Here, 11 crystals of three elements are candidates. One of them should have an effective electron mass of 0.188 mₑ, within 0.020 mₑ. The candidates are calculated one by one with LDA, using GPAW. The crystal structures were relaxed beforehand with r2SCAN. This is a different method. Earlier work provides minimum direct gap for each candidate, as listed in the following table.

```
candidate,structure,minimum direct gap (eV)
ScAlN2,Pca2_1,1.8
GeSnO4,Cmmm,1.0
InBO3,R-3c,3.2
MgSiAs2,I-42d,1.2
BaTiO3,cubic perovskite,1.8
AlBN2,Pca2_1,4.5
YAlAs2,P3m1,1.2
LiTaN2,R-3m,1.9
VCoSi,half-Heusler,1.0
LiInS2,I4_1/amd,1.5
CsPbF3,R3c,3.4
```

The choice is guided by earlier results for crystals of three elements. In these, a larger minimum direct gap mostly went with a larger effective electron mass.

A first calculation is made for LiTaN2. It gives 0.526 mₑ. This is too high. So a crystal with a smaller minimum direct gap is taken next: GeSnO4, with 1.0 eV. It gives 0.191 mₑ. This crystal is accordingly the one looked for, and no further crystals are examined.